The aim of this part is to find the volume per atom at which the pressure of B (diamond) reaches 0 GPa, to within 1 GPa, using revPBE calculations in VASP 6.6.1. Only the settings 8.102, 8.439, 8.778, 9.115 and 9.452 Å³ were available for the runs.

A first run was made at 9.115 Å³ and gave -12 GPa.

It is known that a smaller volume means a higher pressure. As the current value was too low, this pointed towards 8.439 Å³, and that run returned 0 GPa. Since this result lies within the tolerance, the search was complete after two runs.